Finding the biaxial strain in the (001) plane at which CuAgS2 (P2_1/c) attains a chosen strain normal to the plane

The aim here is to find at which biaxial strain in the (001) plane the strain normal to the plane of CuAgS2 (P2_1/c) comes to -1.2 %, within 0.3 %. I answer this with PBE calculations in GPAW 26.7.0. Calculations can be carried out only at the following settings: -2.4, -1.2, +1.2 and +2.4 %.

I started the search at +2.4 %, which gave -2.6 %. Given that a crystal that is stretched in a plane usually gets thinner across it, and that the value so far was too low, the appropriate next setting was +1.2 %. At this setting I found -1.3 %. This lies within the tolerance around the target of -1.2 %, so I ended the search after two runs.